One of 10 crystals that contain nickel is to be identified whose longitudinal speed of sound comes to 5.5 km/s, within 0.1 km/s. The candidates are calculated in turn with MEAM in LAMMPS. The following table lists the candidates together with their volume per atom, taken from earlier calculations.

| candidate | volume per atom (Å³) |
|---|---|
| Al2CoNi (P2_1) | 12.464 |
| Fe2CoNi (P2/m) | 11.431 |
| NiPd5 (P-3m1) | 14.220 |
| Ni3Pd (Cu3Au type) | 12.104 |
| Fe2CoNi2 (R-3m) | 11.344 |
| NiPd (P4/nmm) | 12.960 |
| Ni3Pd (P6_3/mmc) | 12.080 |
| CoNi3 (R-3m) | 10.958 |
| Fe3Ni (Fm-3m) | 11.661 |
| MnCoNi6 (C2/m) | 11.148 |

For crystals that contain nickel, previous calculations indicate that the longitudinal speed of sound is mostly lower where the volume per atom is larger. The candidates are selected on this basis. The first calculation, for Fe2CoNi2, yields a longitudinal speed of sound of 5.8 km/s. Too high a result calls for a larger volume per atom. The candidate Ni3Pd (P6_3/mmc), at 12.080 Å³, gives 5.5 km/s. This is the crystal that was looked for, and the search stops here.